### Crystals that contain antimony screened for a given Debye temperature

The question was which of 8 crystals that contain antimony would give a Debye temperature of 237.88 K, with a tolerance of 5.00 K. Candidates were calculated one after the other with PET-OMat-S in UPET 0.3.1. We started from the mean nearest-neighbour distance of the candidates, which earlier calculations had already provided, as given below.

```
candidate              mean nearest-neighbour distance (Å)
Cd4Sb6ICl (C2)                                       2.808
Ga2InSb3 (P3m1)                                      2.721
AlB2Sb2P (I-4m2)                                     2.249
Ga5Sb2As2P (R3m)                                     2.503
Mn2NiPdSb2 (R3m)                                     2.583
Al2In2Sb3As (Fmm2)                                   2.639
TaFeSb (half-Heusler)                                2.578
AlIn2Sb3 (I-4m2)                                     2.792
```

Previous results for crystals that contain antimony pointed to a lower Debye temperature in those with a larger mean nearest-neighbour distance, and this served as the guide for the search.

First, Mn2NiPdSb2 was calculated, giving a Debye temperature of 290.98 K. With the result too high, we chose Al2In2Sb3As, whose mean nearest-neighbour distance of 2.639 Å was larger. Its calculation gave 237.95 K. With this result close enough to 237.88 K, the search among the crystals was complete.